# Search over share of P replaced by C for a chosen lattice parameter c of Al5GaAs2P4 (Cm)

The question was at which share of P replaced by C the lattice parameter c of Al5GaAs2P4 (Cm) would be 9.19 Å, with a tolerance of 0.01 Å. It was answered by runs with PBEsol in VASP. The runs were restricted to the following settings: 0, 8.33, 12.5 and 25 %.

At 0 %, the starting point, the result was 9.32 Å.
The value from the first run was too high, and that run had already used a setting at the limit of the range. This left settings on one side only. The run with 8.33 % gave 9.23 Å.
From the last two runs, a linear estimate placed the target at roughly 12.0 %. The nearest setting available was 12.5 %, which gave 9.21 Å.
The change was in the right direction but too small. A run further along, at 25 %, gave 9.19 Å.
The result lay within the tolerance around the target of 9.19 Å, so no further run was made.